The pressure at which CO2 (R-3c) reaches a set band gap

The task is to find the pressure at which the band gap of CO2 (R-3c) reaches 12.210 eV, within 0.020 eV. Calculations with DSH in the unnamed code answer this. The crystal structures had been relaxed with HSE06+D3 before these calculations. Calculations are available only at 0, 1, 2, 3 and 4 GPa.

The first run is at 2 GPa. It gives 11.954 eV. The target is higher than this. To learn which way to go, a second run is made at 1 GPa. It yields 12.061 eV. The straight line through the last two points gives -0.4 GPa. The nearest possible setting is 0 GPa. There the value is 12.222 eV. The result matches the target of 12.210 eV within the tolerance. No further run is needed.